One by one, 12 crystals of three elements are calculated with r2SCAN+rVV10 in the unnamed code, with the goal of finding a formation energy of -0.5504 eV/atom within 0.1000 eV/atom.

We start from the mean atomic mass of the candidates, which is known and listed here.

```
candidate	structure	mean atomic mass (u)
ZrMo3N4	P-6m2	54.4
Ir3WO8	Immm	74.0
Al2CoPd6	Cm	83.5
VAsSe4	P-6m2	73.6
In4Se3S	R3m	91.0
ReMo3S8	Pmm2	60.9
InCuPd2	I4/mmm	97.8
TiMo3S8	P-6m2	49.3
In2PN	P-3m1	68.7
BaNiF6	R-3m	38.8
WMoO4	P-6m2	57.3
SrTiO3	cubic perovskite	36.7
```

Within crystals of three elements, earlier results link a higher mean atomic mass to a higher formation energy in most cases, which offers a guide for the search.

For WMoO4, the first candidate, the calculated formation energy is -2.0829 eV/atom. This is too low, so a crystal with a higher mean atomic mass is chosen next: Al2CoPd6, with a mean atomic mass of 83.5 u. It gives -0.4853 eV/atom. The search thus ends with this crystal, which matches the target of -0.5504 eV/atom within the tolerance. In total it took two runs.